### Searching films with (010) faces for a desired ionisation energy

We searched 10 films with (010) faces for an ionisation energy of 5.334 eV (within 0.050 eV). The ionisation energy of each candidate was computed in turn with SCAN in VASP. The geometries used throughout were relaxed beforehand with r2SCAN, a different method from the one used for the properties.

Earlier calculations give the band gap for every candidate, as summarised in the following table.

| candidate | crystal structure | film | band gap (eV) |
|---|---|---|---|
| Al2Se3(010) | Cc | 10.0 Å | 2.3 |
| Si3Ge(010) | Pmc2_1 | 20.1 Å, H-capped | 0.8 |
| CaCd2C3N6(010) | C2/m | 16.0 Å | 2.8 |
| Al2SiGeO7(010) | Cm | 3.9 Å | 1.7 |
| CaH2(010) | Pnma | 3.5 Å | 4.1 |
| Ag2SO4(010) | Fddd | 14.2 Å | 1.6 |
| Cd2HgTe2S(010) | Imm2 | 6.7 Å | 1.2 |
| Al3InN4(010) | Cm | 8.0 Å | 1.9 |
| Ga2InAs3(010) | Imm2 | 6.2 Å | 0.3 |
| LiGaO2(010) | Pna2_1 | 9.6 Å | 3.3 |

In earlier results for films with (010) faces, candidates with a larger band gap mostly also had a higher ionisation energy, so we let the band gap steer the search. First in line is Al3InN4(010). Its ionisation energy is 5.572 eV. To bring the result down, we pick a crystal with a smaller band gap, namely Ag2SO4(010) (1.6 eV), and obtain 6.394 eV. The rule of thumb fails for Ag2SO4(010), whose result moved away from the target. The band gap is clearly not all that counts, but we keep going. Being above the target, this calls for a candidate with a smaller band gap. Ga2InAs3(010), at 0.3 eV, gives 5.168 eV. A straight line through the last two results puts the target at a band gap of about 0.5 eV. Of the candidates left, Si3Ge(010) comes nearest, with 0.8 eV, and it gives 4.514 eV. Si3Ge(010) does not follow the rule of thumb: its result lies further from the target, so the band gap is not the whole story. The search continues. Being below the target, this calls for a candidate with a larger band gap. Cd2HgTe2S(010), at 1.2 eV, gives 5.316 eV. This is close enough to 5.334 eV to satisfy the tolerance, and we take this crystal as the result.